Calculations with PBEsol (Quantum ESPRESSO) were used to establish which biaxial strain in the (001) plane brings the density of WSnO5 (Pmc2_1) to 6.93 g/cm³, with a tolerance of 0.01 g/cm³. Runs are restricted to -1.5, -0.75, 0, +0.75 and +1.5 %.

The search begins at 0 %, where the result is 6.89 g/cm³. Given that stretching a crystal usually lowers its density, and that the value so far is too low, the next setting is -0.75 %. It gives 6.95 g/cm³. Although 6.93 g/cm³ falls between the results for the neighbouring settings -0.75 % and 0 %, neither comes within the tolerance. Of the two, -0.75 % is closer, giving 6.95 g/cm³. Interpolating linearly between them places the target at about -0.50 %.